It is asked which of 12 films with (010) faces has an electron affinity of 4.39 eV, within 0.10 eV. The electron affinity is calculated with optB86b-vdW in VASP 6.6.1 for one candidate at a time. The crystal structures had been relaxed beforehand with r2SCAN. For each candidate, the band gap has already been calculated. The values are given below.

```json
[
  {"candidate": "Sn2Pb3S5(010)", "crystal structure": "C2/m", "film": "11.7 Å", "band gap (eV)": 1.198},
  {"candidate": "TaInO4(010)", "crystal structure": "P2/c", "film": "11.6 Å", "band gap (eV)": 3.107},
  {"candidate": "PbTe(010)", "crystal structure": "NiAs type", "film": "15.5 Å", "band gap (eV)": 0.433},
  {"candidate": "CsO(010)", "crystal structure": "Immm", "film": "12.7 Å", "band gap (eV)": 0.730},
  {"candidate": "HgP4(010)", "crystal structure": "P2_1/c", "film": "15.6 Å", "band gap (eV)": 0.509},
  {"candidate": "Ge2SiN4(010)", "crystal structure": "P2_1/m", "film": "7.6 Å", "band gap (eV)": 0.991},
  {"candidate": "In3SbAsP(010)", "crystal structure": "Cm", "film": "8.9 Å", "band gap (eV)": 0.888},
  {"candidate": "Si2GeSnC2(010)", "crystal structure": "Cm", "film": "6.9 Å", "band gap (eV)": 0.231},
  {"candidate": "K4HfCS6(010)", "crystal structure": "Imm2", "film": "5.7 Å", "band gap (eV)": 1.903},
  {"candidate": "Na3PN2O6(010)", "crystal structure": "Imm2", "film": "15.7 Å", "band gap (eV)": 2.364},
  {"candidate": "Cd3SeS2(010)", "crystal structure": "Imm2", "film": "6.3 Å", "band gap (eV)": 1.441},
  {"candidate": "KClO3(010)", "crystal structure": "P2_1/m", "film": "11.2 Å", "band gap (eV)": 5.135}
]
```

For films with (010) faces, a larger band gap has mostly been found to go with a smaller electron affinity in earlier results, and the choice of the next candidate is guided accordingly. For the first candidate, Ge2SiN4(010), the calculation gives 5.03 eV. To lower the result, a crystal with a larger band gap is required, and Cd3SeS2(010), with 1.441 eV, is selected. It gives 4.35 eV. Since this value lies within the tolerance, the crystal is identified as the one that was sought, two runs having been made in all.